Which of 10 crystals that contain chlorine has an electronic permittivity of 5.1, within 0.1, is determined by calculating the electronic permittivity for one candidate at a time with PBE+D3(BJ) in Quantum ESPRESSO.

Listed below is the minimum direct gap of every candidate, as known from earlier calculations.

| candidate | minimum direct gap (eV) |
|---|---|
| ZnCl2 (R-3m) | 4.30 |
| MgCl2 (R-3m) | 5.56 |
| Mg2BrCl3 (P3m1) | 4.61 |
| AuCl (P4_2/ncm) | 1.86 |
| BaCl2 (P-62m) | 4.58 |
| CaZnCl4 (P2/m) | 3.81 |
| Ca2BrCl3 (P3m1) | 5.28 |
| MgCl2 (P-4m2) | 5.02 |
| Ca2H2BrCl (P4mm) | 3.98 |
| Al2Se2BrCl (Pmm2) | 1.45 |

Earlier results for crystals that contain chlorine show that those with a larger minimum direct gap mostly have a lower electronic permittivity. For crystals that contain chlorine, this is used to guide the choice.

A value of 3.2 is calculated for the first candidate, CaZnCl4. As the last value lies below the target, Al2Se2BrCl, with a smaller minimum direct gap of 1.45 eV, follows. It yields 5.6. By linear estimate, the target corresponds to a minimum direct gap of about 1.94 eV. The next candidate is therefore AuCl, whose minimum direct gap is 1.86 eV. It gives 5.4. For the target of 5.1, the minimum direct gap of the wanted crystal is placed between 1.86 eV and 3.81 eV by the results so far and the search rule. No remaining candidate was found in this range. Of the three runs made, the closest result was given by AuCl, at 5.4.